Searching crystals that contain oxygen for a chosen elastic constant C12

Out of 12 crystals that contain oxygen, which one comes to an elastic constant C12 of 170.05 GPa, within 5.00 GPa? We check the candidates one after another with PET-MAD-S 1.6 in UPET 0.3.1. Earlier calculations already give the volume per atom of each candidate, as listed below.

| candidate | volume per atom (Å³) |
|---|---|
| Cr2CO (P-6m2) | 8.363 |
| BiO2 (fluorite) | 13.574 |
| GaInAg2O4 (P-3m1) | 13.330 |
| Na2O (Pn-3m) | 20.504 |
| BaTaO3 (cubic perovskite) | 13.647 |
| MgO (rock salt) | 9.276 |
| CaWO4 (I4_1/amd) | 15.079 |
| YGaIn2O6 (R3) | 12.229 |
| IrWO6 (P4/mmm) | 13.441 |
| LaLuV2O8 (I-4m2) | 13.945 |
| MgSiO3 (R-3) | 8.761 |
| GeO2 (rutile) | 9.311 |

Previous results give us a rule of thumb for crystals that contain oxygen. When their volume per atom is larger, their elastic constant C12 is mostly lower, and this guides the choice. First up is YGaIn2O6, and its elastic constant C12 is 155.21 GPa. That is too low, so the next pick has a smaller volume per atom: GeO2, at 9.311 Å³. It gives 164.91 GPa. Since the value falls short, we look for a smaller volume per atom and choose MgO, with 9.276 Å³. Its result is 88.61 GPa. So MgO went the wrong way. The rule of thumb does not always hold, and the volume per atom is only part of the picture. Since the value falls short, we look for a smaller volume per atom and choose Cr2CO, with 8.363 Å³. Its result is 167.39 GPa. So this is the crystal we set out to find, and it took four runs to get there.